Calculations with PBEsol in CP2K are used to determine the strain along [010] under uniaxial stress at which the volume per atom of ZrTiSi4 (Amm2) equals 15.33 Å³, within a tolerance of 0.01 Å³. Only the settings -1, -0.5, 0, +0.5 and +1 % can be used in the calculations.

At 0 %, the calculation yields 15.29 Å³.

The value obtained so far is too low. Since stretching a crystal usually gives it more volume, the next run uses +0.5 %, which gives 15.33 Å³. This agrees with the target of 15.33 Å³ within the tolerance, which concludes the search after two runs.